The task: find the biaxial strain in the (0001) plane at which the density of Zn2CdHgS4 (P3m1) comes to 5.17 g/cm³, within 0.02 g/cm³. The runs use PBE in GPAW. The choice of settings is fixed. Calculations can be done at -1.2, 0, +1.2 and +2.4 %, and at no other values.

At 0 %, the first run gives 5.12 g/cm³. Our value is too low. Because stretching a crystal usually lowers its density, the search moves toward -1.2 %. That run gives 5.20 g/cm³. No setting meets the tolerance. The target of 5.17 g/cm³ lies between the results for -1.2 % and 0 %, which are neighbours. Neither is close enough. The closest is -1.2 %, with 5.20 g/cm³. A straight line between the two results reaches the target at about -0.7 %.